For GeSn3Se7S (single layer), the biaxial strain in its plane is sought that gives an ionisation energy of 6.094 eV to within 0.020 eV. Each setting is evaluated with PBEsol in VASP 6.6.1. Calculations are available only at -1, 0, +1 and +2 %, so the question can be answered only for these settings.

Starting at +1 %, the calculation returns 6.004 eV. With the result below the target and no direction yet known, a second run at 0 % is needed. It gives 5.903 eV. According to a linear estimate from the last two runs, the target lies at about +1.9 %. A run at the nearest available setting, +2 %, gives 6.099 eV. This lies within the tolerance, and the search ends.